## Looking through crystals of space group Pmm2 for a given longitudinal speed of sound

I used PET-OMat-S in UPET to find which of 11 crystals of space group Pmm2 reaches a longitudinal speed of sound of 4.5 km/s. The tolerance was 0.1 km/s, and each run covered one candidate. Each candidate's mean atomic mass is already available. I list them below.

| candidate | mean atomic mass (u) |
|---|---|
| Co2NiPd | 70.7 |
| HfTiCuBi3 | 152.8 |
| W3Mo5N8 | 71.5 |
| YHfNbAl | 96.8 |
| AlNi2Cu | 52.0 |
| MnFePdPt | 103.1 |
| VWN2 | 65.7 |
| Al4NiCu2Pt | 61.1 |
| MnIrB4 | 48.4 |
| MnCuAuPt | 127.6 |
| NiPd2Rh | 93.6 |

I went by a trend seen in earlier results for crystals of space group Pmm2. Those with a higher mean atomic mass mostly have a lower longitudinal speed of sound.

The search began with VWN2. That gives 7.4 km/s. The result is above the target. I moved to a crystal with a higher mean atomic mass, MnCuAuPt with 127.6 u. It comes out at 4.0 km/s. The value is too low. Next came MnFePdPt, with a lower mean atomic mass of 103.1 u. That gives 4.6 km/s. This is the one. The search among the crystals stops here.